Adjusting the band gap of ZrSiC2 (P6_3mc) by varying the biaxial strain in the (0001) plane

A search was made for the biaxial strain in the (0001) plane at which the band gap of ZrSiC2 (P6_3mc) equals 0.88 eV to within 0.01 eV, using PBEsol as implemented in Quantum ESPRESSO. Only the settings 0, +1, +2 and +3 % can be examined, as the runs are restricted to these values.

A first run at +1 % produces 0.83 eV.

Since the value falls short of the target and one run gives no indication of direction, the next calculation is placed at 0 %, yielding 0.78 eV.

From the last two runs, a linear estimate puts the target at roughly +2.0 %. The closest setting that can be used is +2 %, where the value is 0.88 eV.

This is close enough to the target of 0.88 eV, and the search ended after three runs.